We search for the biaxial strain in the (110) plane that brings the strain normal to the plane of KMgF3 (cubic perovskite) to −0.605 %, within 0.060 %, using PBE calculations in VASP. Results can be obtained for -1, -0.5, +0.5 and +1 %, but not for intermediate or other settings.

A first run at −1 % gives 0.618 %. Because a crystal that is stretched in a plane usually gets thinner across it, a value that is too high points to the next setting, +0.5 %. It gives −0.302 %.

By linear estimate from the last two runs, the target lies at about +0.99 %. The run at +1 %, the nearest setting available, gives −0.595 %. The result meets the target of −0.605 % within tolerance, so the search stops here, after three runs.